Using VASP with HSE12s, we calculate the minimum direct gap of 11 crystals of four elements, one at a time, looking for a value of 1.3 eV within 0.1 eV. The geometries come from an earlier relaxation with PBEsol.

For every candidate, the mean atomic mass is already known and is given in the following table.

| candidate | mean atomic mass (u) |
|---|---|
| LiInCd2Se4 (I-42m) | 82.81 |
| InCd2AuSe4 (I-42m) | 106.56 |
| InCd2AgSe4 (I-42m) | 95.42 |
| InCd2CuSe4 (I-42m) | 89.88 |
| Cu2HgSnSe4 (I-4) | 95.28 |
| Al2GaInN4 (R3m) | 36.82 |
| NaInCd2Se4 (I-42m) | 84.81 |
| Cu2HgSnTe4 (I-4) | 119.60 |
| ZrWMoO8 (Cm) | 45.36 |
| Al2GaInP4 (R3m) | 45.30 |
| Cu2HgSnS4 (I-4) | 71.83 |

To guide the choice, we rely on earlier results for crystals of four elements: where the mean atomic mass is higher, the minimum direct gap is mostly smaller. The first candidate is ZrWMoO8, whose minimum direct gap comes out at 4.5 eV. The result is above the target, so we move to a crystal with a higher mean atomic mass. We choose InCd2AuSe4 (106.56 u), which gives 0.7 eV. The last two results, joined by a straight line, point to a mean atomic mass near 96.90 u. We therefore try InCd2AgSe4 (95.42 u), the nearest remaining candidate, and obtain 1.3 eV. That is within the tolerance, so the search ends here after three runs.